Our aim is to find the shear strain between [100] and [001] at which Ti3NbGe4 (Pmmm) has a mean nearest-neighbour distance of 2.605 Å, within 0.003 Å. To this end we carry out a series of PBEsol calculations in VASP 6.6.1. Here the choice is limited: a run can be performed at 0, +1.5, +3 and +4.5 %, and at no other setting.

Starting at +1.5 %, we obtain 2.585 Å.
We are below the target and need a second point to see which way to go. At +3 % the calculation gives 2.566 Å.
A straight line through the last two runs reaches the target at about -0.1 %. The nearest available setting is 0 %, which gives 2.605 Å.
That falls within the tolerance, so no further runs are needed, and the search is complete after three runs.